The goal is to find which of 14 crystals of space group P31m has a mean nearest-neighbour distance of 1.944 Å, within 0.030 Å. The mean nearest-neighbour distance is calculated with PBE in VASP, one candidate at a time.

The mean atomic mass does not need to be calculated. The table lists it for every candidate.

```
candidate      mean atomic mass (u)
TaSi5C6                          33
Al3Ga2InAs6                      65
Zr3Hf2NbC3N3                     67
Cs4Cu6Te5                       103
Si5C                             25
Li3Sc2AlAs3I3                    62
Mg3Cd3Se5S                       70
Al2GaIn3As3P3                    65
Mg3Cd3TeS5                       58
FeCoNiPd                         70
Al3Ga2BN6                        26
Cd6Te3SeS2                      100
Al5GaN6                          24
Al3Ga2InN6                       35
```

Among crystals of space group P31m, a higher mean atomic mass mostly goes with a larger mean nearest-neighbour distance. This is known from earlier results. It helps us choose the next candidate.

The first crystal to be calculated is Li3Sc2AlAs3I3. It gives 2.658 Å.

The value lies above the target. A crystal with a lower mean atomic mass is therefore next. This is Al5GaN6, at 24 u. The result is 1.907 Å.

Following a linear estimate, the target should lie at a mean atomic mass of about 26 u. No remaining crystal is closer to this than Al3Ga2BN6, at 26 u. Its result is 1.783 Å.

The rule of thumb did not work for Al3Ga2BN6. Its result moved away from the target. Clearly, the mean atomic mass is not the only factor. The search goes on. Since the value is too low, the search moves to a higher mean atomic mass. The next candidate is Al3Ga2InN6, with 35 u. It gives 1.938 Å.

This crystal meets the target. No further candidates need to be checked.